Searching crystals of space group R3m that contain tin for a chosen elastic constant C12

Out of 12 crystals of space group R3m that contain tin, one with an elastic constant C12 of 52.0 GPa is sought, within 0.7 GPa. Each candidate is calculated in turn with GFN1-xTB in tblite 0.8.0.

Earlier calculations give the mean nearest-neighbour distance for each candidate, as listed below.

```
candidate,mean nearest-neighbour distance (Å)
Si9GeSn6,2.48
SiGe6Sn3,2.52
Si3Ge6Sn5,2.52
GeSn9,2.75
Si3Ge5Sn2,2.47
Si3Ge4Sn2C,2.39
Ge5Sn4Pb,2.60
Si2Ge7Sn,2.49
Si4Ge5Sn,2.47
Si3Ge3SnC,2.21
Si8GeSn,2.43
Si3Ge2Sn5,2.53
```

Among crystals of space group R3m that contain tin, a larger mean nearest-neighbour distance mostly goes with a lower elastic constant C12, according to earlier results. The search uses this as a guide.

The first candidate is Si3Ge6Sn5. Its elastic constant C12 comes out as 46.8 GPa. Too low. The search moves to a smaller mean nearest-neighbour distance and takes Si3Ge4Sn2C (2.39 Å). Its result is 66.0 GPa. By a linear estimate from the last two results, the target lies near a mean nearest-neighbour distance of 2.48 Å. The closest candidate left is Si9GeSn6 (2.48 Å). It gives 50.5 GPa. Since the value is too low, Si3Ge5Sn2 is chosen next for its smaller mean nearest-neighbour distance, 2.47 Å. It gives 47.9 GPa. The value for Si3Ge5Sn2 moved the wrong way. The rule of thumb based on the mean nearest-neighbour distance is only a guide, and the search continues. Since the value is too low, Si8GeSn is chosen next for its smaller mean nearest-neighbour distance, 2.43 Å. It gives 52.2 GPa. This is the crystal the search was aiming for.